Locating a crystal with a set ionisation energy among films that contain selenium

Which of 9 films that contain selenium has an ionisation energy of 5.24 eV, within 0.04 eV? Candidates are run in turn with PBE in CP2K. Relaxation of the structures had been done separately with PBEsol.

For each candidate, the band gap from earlier calculations is as follows.

```
candidate	crystal structure	film	band gap (eV)
PdPtSe4(001)	P2_1/c	5.9 Å	0.96
ScInSe3(11-20)	P6_3/mmc	8.6 Å	1.07
CuAgSnSe3(010)	Cm	4.1 Å	0.62
LiAsSe2(110)	C2/m	10.8 Å	0.53
Mg5Zn5Te4Se6(11-20)	–	10 Å, Te at the surface	2.28
Sn4Pb2Te3Se3(110)	P2/m	3.8 Å	0.21
Ge4SnTe3Se2(010)	Cm	6.2 Å	0.47
Mg5Se2S3(010)	Cm	4.1 Å	3.39
HgSe(10-10)	P3_121	13.5 Å	0.92
```

Guiding rule, from earlier results for films that contain selenium: the band gap and the ionisation energy mostly rise together, so a larger band gap points to a higher ionisation energy.

The first candidate is Sn4Pb2Te3Se3(110). Its ionisation energy comes out as 4.38 eV. The value falls short of the target. Next is ScInSe3(11-20), which has a larger band gap (1.07 eV). Result: 5.26 eV. This is the crystal that was looked for, and the search ends.